## Biaxial strain in the (001) plane as a means of setting the volume per atom of SnPb4Se5 (I4/mmm)

The question addressed here is what biaxial strain in the (001) plane gives SnPb4Se5 (I4/mmm) a volume per atom of 28.84 Å³, within 0.06 Å³. It is answered by a sequence of PBEsol calculations in VASP. Calculations are available only at the following settings: -0.8, 0, +0.8 and +1.6 %.

The first run, at 0 %, gives 27.98 Å³. So far the result is too low. It is known that stretching a crystal usually gives it more volume. The search therefore moves to +0.8 %, which yields 28.39 Å³. A straight line through the last two runs reaches the target at about +1.68 %. The nearest available setting is +1.6 %, which gives 28.81 Å³. The result is within the tolerance, so no further run is needed. In total, three runs were made.

The following table records every run discussed here, in the sequence of execution.

```
strain (%),volume per atom (Å³)
0,27.98
0.8,28.39
1.6,28.81
```